# A search for a given volume per atom among crystals of space group Pm-3m that contain palladium

Using VASP with PBE, candidates from 10 crystals of space group Pm-3m that contain palladium are calculated one by one until the volume per atom matches 30.7 Å³ within 0.7 Å³.

Below, the known mean atomic mass of each candidate is listed:

| candidate | mean atomic mass (u) |
|---|---|
| Lu4Pd | 161.3 |
| PdPt3Ru | 158.5 |
| Be4Pd | 28.5 |
| Na4Pd | 39.7 |
| Pd | 106.4 |
| Be3PdCl3 | 34.3 |
| Ti3PdSi | 55.6 |
| LiNi3Pd | 57.9 |
| PdB3P | 34.0 |
| Pd4Os | 123.2 |

To pick the next candidate, we use a trend seen in earlier results for crystals of space group Pm-3m that contain palladium: a higher mean atomic mass mostly comes with a larger volume per atom.

Starting with Be3PdCl3, the result is 15.4 Å³. With the value below the target, PdPt3Ru is chosen for its higher mean atomic mass of 158.5 u. It yields 21.2 Å³. The result is too low, so the search moves to a higher mean atomic mass. For Lu4Pd, with 161.3 u, the value is 30.5 Å³. Since the result lies within the tolerance, the search is over and this crystal is the one sought.